**Crystals that contain cobalt screened for a target quasiparticle mass enhancement**

The question addressed here is which of 10 crystals that contain cobalt reaches a quasiparticle mass enhancement of 1.367, with a tolerance of 0.080. It is answered by calculating the quasiparticle mass enhancement with PBEsol+DMFT in w2dynamics, candidate by candidate. All structures used here were previously relaxed with r2SCAN. The calculations assume a paramagnet at 600 K.

The maximum lasting d-shell moment of each candidate is known from earlier calculations and is listed below.

| candidate | max. lasting moment of a d shell (μB) |
|---|---|
| Co3IrSi4 (R3) | 0.078 |
| V3GaCo4 (I4/mmm) | 0.675 |
| NbCo2 (cubic Laves) | 0.249 |
| Co3Ni3Pd (R3m) | 1.309 |
| ZrCo2Si2 (I4/mmm) | 0.122 |
| AlCoGe (P4/nmm) | 0.116 |
| CoCu8 (I4/mmm) | 1.261 |
| Al3CoNi2 (P-3m1) | 0.312 |
| CoSiGe (half-Heusler) | 0.033 |
| Co2NiPt5 (I4/mmm) | 1.650 |

Previous results for crystals that contain cobalt suggest that the quasiparticle mass enhancement is mostly larger when the maximum lasting d-shell moment is larger, and the candidates are chosen accordingly.

AlCoGe is taken as the starting candidate, and its quasiparticle mass enhancement is found to be 1.220. This lies below the target. With its larger maximum lasting d-shell moment of 0.249 μB, NbCo2 is calculated next and gives 1.396. With this result inside the tolerance, the crystal sought has been found after two runs.